# Adjusting pressure to bring Si2SnC (Pmm2) to a target mean nearest-neighbour distance

Aim of these runs: find the pressure at which the mean nearest-neighbour distance of Si2SnC (Pmm2) comes to 2.1040 Å within 0.0030 Å. Method: PBE, program: CP2K 2026.2. The settings available to me are 0, 2.5, 5 and 10 GPa, and no others.

Starting point: 0 GPa, giving 2.1192 Å. The value so far is too high. Since pressure usually brings the atoms closer together, I moved to 2.5 GPa, which gives 2.1027 Å. That is inside the tolerance, and I need no further runs. Interpolated between the runs, the value would be exactly 2.1040 Å at roughly 2.30 GPa.